Which of 9 films that contain scandium comes to a band gap of 0.927 eV, give or take 0.040 eV? To find out, LDA calculations in SIESTA 5.4.2 are run for one candidate at a time. Earlier calculations have already provided the mean nearest-neighbour distance of every candidate, summarised in the table that follows.

```
candidate      crystal structure                    film  mean nearest-neighbour distance (Å)
Sc2Ni2Sn(100)             P4/mbm                   7.0 Å                                 2.51
ScInN2(110)               P4/mmm                   9.2 Å                                 2.20
Sc5InN6(100)                C2/m                   6.8 Å                                 2.19
ScS(001)               rock salt                  10.3 Å                                 2.50
ScSb(001)              rock salt                  11.5 Å                                 2.84
YSc2(001)                      –  8 Å, Sc at the surface                                 3.21
Sc2Ga3N5(110)                  –  8 Å, Sc at the surface                                 2.06
Sc2SeC(11-20)                R3m                   5.6 Å                                 2.18
ScN(11-20)              P6_3/mmc                   5.5 Å                                 2.04
```

The choice is guided by earlier results for films that contain scandium, in which the band gap mostly falls as the mean nearest-neighbour distance rises. The crystal Sc5InN6(100) comes first, and its band gap turns out to be 0.672 eV. Since the result lies below the target, the next candidate should have a smaller mean nearest-neighbour distance. The crystal ScN(11-20), with 2.04 Å, gives 0.963 eV. This result lies within the tolerance, and the crystal is the one sought.